Locating the biaxial strain in the (100) plane that yields a desired mean nearest-neighbour distance for HfTiN2 (P4/mmm)

Using Quantum ESPRESSO with PBEsol, we search for the biaxial strain in the (100) plane that brings the mean nearest-neighbour distance of HfTiN2 (P4/mmm) to 2.1928 Å within 0.0009 Å. The accessible settings are restricted to -1, -0.5, 0, +0.5 and +1 %.

At +0.5 %, the initial calculation yields 2.1908 Å. The value obtained so far is too low. It is known that stretching a crystal usually moves its atoms apart, so the search moves to +1 % and obtains 2.1930 Å.

No further adjustment is required, as this result meets the tolerance. An interpolation between runs gives about +0.955 % for exactly 2.1928 Å.